## Selecting one of the crystals that contain hafnium by its formation energy

Which of the 9 crystals that contain hafnium has a formation energy within 0.09 eV/atom of -2.64 eV/atom? I calculated the candidates in turn with PBEsol, using VASP 6.6.1.

For each candidate, the mean nearest-neighbour distance from earlier calculations is as follows.

| candidate | mean nearest-neighbour distance (Å) |
|---|---|
| BaSrHfGeO6 (F-43m) | 2.11 |
| HfTiSi2 (Cmmm) | 2.63 |
| HfTi2WO8 (C2/m) | 1.97 |
| ScHfB2 (Pmc2_1) | 2.16 |
| HfTiTa2N4 (P2/m) | 2.17 |
| Hf4PdPt3Ge4 (P-43m) | 2.63 |
| Hf2W3Si10 (C2/m) | 2.62 |
| ZrHfSn2O8 (P2) | 2.03 |
| ZrHfTiPb3O9 (P3m1) | 2.08 |

Earlier results for crystals that contain hafnium show that those with a larger mean nearest-neighbour distance mostly also have a higher formation energy, and this is used to guide the choice of candidates. The calculation for ScHfB2, the first candidate, gives -0.64 eV/atom. That is too high, so the next candidate should have a smaller mean nearest-neighbour distance: HfTi2WO8, at 1.97 Å. It gave -2.92 eV/atom. A linear estimate from the last two points places the target near a mean nearest-neighbour distance of 1.99 Å. The closest remaining candidate is ZrHfSn2O8, at 2.03 Å, which yielded -2.66 eV/atom. That matches the target of -2.64 eV/atom, so this crystal is the one looked for.